# Which of the crystals that contain arsenic has the wanted density?

We look for a crystal among 13 crystals that contain arsenic whose density is 3.47 g/cm³, within 0.10 g/cm³. The density is calculated with SevenNet-l3i5+D3(BJ), using SevenNet, for one candidate after the other.

For every candidate, the mean atomic mass is already known. It is given in the following table.

| candidate | structure | mean atomic mass (u) |
|---|---|---|
| CaMg2As2 | P-3m1 | 47.7 |
| Al2AsP | R3m | 40.0 |
| Mg3As2 | P-3m1 | 44.6 |
| AlIn2As3 | P3m1 | 80.2 |
| Ga5AsP4 | R3m | 54.7 |
| Sc2AsPO8 | I-4m2 | 27.0 |
| GePbAs2 | R3m | 107.4 |
| CdAs | Pbca | 93.7 |
| GaAs | wurtzite | 72.3 |
| TaBi2AsO8 | P2/c | 66.8 |
| AlGaSbAs | R3m | 73.3 |
| AlGa2InSbAs3 | Cm | 78.5 |
| AlIn2AsP2 | Cm | 65.6 |

For crystals that contain arsenic, a higher mean atomic mass has mostly gone together with a higher density in earlier results, and this helps us decide which candidate to try. We begin with AlGa2InSbAs3. Its density comes out as 5.03 g/cm³. Too high. The next choice is CaMg2As2, with a lower mean atomic mass of 47.7 u, and it yields 3.49 g/cm³. That is close enough to 3.47 g/cm³, and the search among the crystals is complete.